The aim of this search is the strain along [0001] under uniaxial stress that brings the transverse strain of Ta2W4Mo (R-3m) to 0.4 % within 0.1 %. All runs use PET-OMat-S in UPET 0.3.1. Runs are possible only at -2.4, -1.2, +1.2 and +2.4 %, so the answer has to come from these settings.

My first calculation was at +1.2 %. The result is -0.4 %.

The value so far was too low. Since a crystal that is stretched in one direction usually shrinks across it, I moved to -1.2 %, on the side this points to, and obtained 0.4 %.

That result, 0.4 % at -1.2 %, is close enough to 0.4 %, and the search ends here after two runs.